**The mean nearest-neighbour distance of crystals of space group Pm-3n and the search for a target value**

A mean nearest-neighbour distance of 2.6947 Å is wanted, within 0.0300 Å. The candidates are 16 crystals of space group Pm-3n. Each is calculated in turn, with SevenNet-0 in SevenNet 0.13.0.

The candidates are listed below, with their known mean atomic mass.

\begin{tabular}{lr}
\hline
candidate & mean atomic mass (u) \\
\hline
V3Pb & 90.0 \\
ZnPt3O4 & 89.3 \\
PtW3 & 186.7 \\
V3Co & 52.9 \\
Co3As & 62.9 \\
V3Ni & 52.9 \\
Cr3Rh & 64.7 \\
V3Au & 87.4 \\
Nb3Hg & 119.8 \\
Zr3Au & 117.7 \\
Cr3Si & 46.0 \\
MgO & 20.2 \\
Pt3O4 & 92.7 \\
ReMo3 & 118.5 \\
V3Sb & 68.6 \\
Zr3Hg & 118.6 \\
\hline
\end{tabular}

Earlier results are available for crystals of space group Pm-3n. They show that those with a higher mean atomic mass mostly have a larger mean nearest-neighbour distance, and the candidates are chosen accordingly. First, MgO is calculated. The result is 1.9961 Å. Too low a value is found. Next comes Zr3Hg, whose mean atomic mass is higher, at 118.6 u. The result is 2.8901 Å. A straight line through the last two results puts the target at a mean atomic mass of about 97.1 u. Of the crystals left, Pt3O4 comes nearest, with 92.7 u. It gives 2.0020 Å. A linear estimate points to a mean atomic mass of about 112.9 u. Among the remaining crystals, Zr3Au is closest (117.7 u). For it, 2.8475 Å is found. The search ends without a match. From the results so far and the search rule, the wanted crystal should have a mean atomic mass between 92.7 u and 117.7 u. No untried candidate falls in this range. The closest result was obtained for Zr3Au, at 2.8475 Å.